### Screening crystals of two elements for density

Given 11 crystals of two elements, we look for one whose density equals 4.5 g/cm³ within 0.4 g/cm³, calculating candidates one by one with MACE-MPA-0 in MACE.

Known values of the mean atomic mass for the candidates are as follows.

```json
[
  {"candidate": "YP", "structure": "rock salt", "mean atomic mass (u)": 60},
  {"candidate": "Sc2O3", "structure": "Pna2_1", "mean atomic mass (u)": 28},
  {"candidate": "GdZn", "structure": "CsCl type", "mean atomic mass (u)": 111},
  {"candidate": "Al3Rh", "structure": "P-6m2", "mean atomic mass (u)": 46},
  {"candidate": "Ta2Al", "structure": "P4_2/mnm", "mean atomic mass (u)": 130},
  {"candidate": "CdS", "structure": "zinc blende", "mean atomic mass (u)": 72},
  {"candidate": "TaSi2", "structure": "P6_422", "mean atomic mass (u)": 79},
  {"candidate": "SiC", "structure": "P-6m2", "mean atomic mass (u)": 20},
  {"candidate": "Ge5Sn", "structure": "P-62m", "mean atomic mass (u)": 80},
  {"candidate": "Cu3Au", "structure": "Cu3Au type", "mean atomic mass (u)": 97},
  {"candidate": "Re3Pb", "structure": "P4mm", "mean atomic mass (u)": 191}
]
```

The choice is guided by a trend seen in earlier results for crystals of two elements: a higher mean atomic mass mostly comes with a higher density.

For Ta2Al, the first candidate, the calculation gives 12.5 g/cm³. This result is too high. A crystal with a lower mean atomic mass is tried next. That is YP, with a mean atomic mass of 60 u. It gives 4.4 g/cm³. The condition is satisfied, and the search is complete after two runs.